At which biaxial strain in the (0001) plane does the volume per atom of LaGaO3 (R-3c) reach 11.801 Å³, within 0.020 Å³? We answer this with PET-OMAD-S calculations in UPET. Only the settings -1.5, -0.75, 0, +0.75 and +1.5 % can be computed, and the search is restricted to them.

The first run, at 0 %, gives 11.948 Å³.

Setting -1.5 % is tried next and gives 11.684 Å³. The choice follows from the last result being too high, since stretching a crystal usually gives it more volume.

From the last two runs, a linear estimate gives -0.84 %. At -0.75 %, the closest available setting, the result is 11.814 Å³.

With this, the target is met and the search is complete.